The pressure at which the mean nearest-neighbour distance of SrCaHf2O6 (P4/mmm) reaches 2.203 Å, within 0.002 Å, was sought by calculations at the PBE level with CP2K 2026.2. The accessible settings are restricted to 0, 3, 6 and 12 GPa, and no runs are possible at any other value.

The first run, at 0 GPa, gave 2.223 Å. A value that is too high has been obtained up to this point. Since pressure usually brings the atoms closer together, the setting 6 GPa is selected next, and the result is 2.198 Å.

With the target lying between the results for 0 GPa and 6 GPa, the next calculation was performed at 3 GPa, which gave 2.210 Å. The search is ended without a suitable setting. For the neighbouring settings 3 GPa and 6 GPa, results on either side of 2.203 Å were obtained, and neither lies within the tolerance. The nearest result, 2.198 Å, was given by 6 GPa. Linear interpolation between the two places the target at about 4.8 GPa.